## Which biaxial strain in the (010) plane brings the minimum direct gap of Zn2As2O7 (C2/m) to a set value?

We look for the biaxial strain in the (010) plane that brings the minimum direct gap of Zn2As2O7 (C2/m) to 2.741 eV, with a tolerance of 0.009 eV. Each run uses revPBE in SIESTA 5.4.2. You start from structures that were already relaxed with r2SCAN. You can run the calculation only at -2, -1, 0, +1 and +2 %.

The first run, at 0 %, gives 2.695 eV. The result falls short of the target. A second run at −2 % shows the direction and gives 2.747 eV.

That meets the target within the tolerance. The search ends here, after two runs. The interpolated setting for exactly 2.741 eV is about −1.77 %.